Which crystal should we pick? The candidates are 12 crystals of space group P31m. The goal is a longitudinal speed of sound of 11.85 km/s, within 0.20 km/s. We compute the longitudinal speed of sound of each candidate separately, with PET-MAD-S 1.6 in UPET 0.3.1. We already know the mean atomic mass for every candidate. Here it is:

| candidate | mean atomic mass (u) |
|---|---|
| Al3GaIn2P6 | 47.2 |
| Al2GaB3N6 | 20.0 |
| Ga6As5N | 67.2 |
| Al5GaP6 | 32.5 |
| Al5GaAs6 | 54.5 |
| SiGe6Sn5 | 88.1 |
| B6P5N | 19.5 |
| Al5GaSb6 | 77.9 |
| Al5GaN6 | 24.1 |
| Si2SnC | 46.7 |
| Ga6AsN5 | 46.9 |
| YIn5N6 | 62.3 |

For crystals of space group P31m, past results show a trend. When the mean atomic mass is higher, the longitudinal speed of sound is mostly lower. We let this guide the search.

1. Candidate one is SiGe6Sn5, with a result of 4.25 km/s.
2. Since the value is too low, a crystal with a lower mean atomic mass is chosen next. This is B6P5N, with 19.5 u, and it gives 11.72 km/s.

So this is the crystal that matches the target of 11.85 km/s. The search ends.